At which biaxial strain in the (11-20) plane does the mean nearest-neighbour distance of Ir (hcp) reach 2.6918 Å, within 0.0020 Å? This is answered here by calculations with MEAM in LAMMPS 22 Jul 2025. For reference, the available settings are 0, +1.2, +2.4 and +3.6 %, and no others.

At +3.6 %, the first calculation yields 2.6641 Å.

Since the first run already used the outermost setting and fell short, only one side of the range is left to try. With +2.4 %, the value comes out at 2.6769 Å.

The last two points define a straight line that meets the target at about +1.0 %. At +1.2 %, the closest available setting, the value is 2.6924 Å.

The value is now close enough to 2.6918 Å, and the search ends after three runs.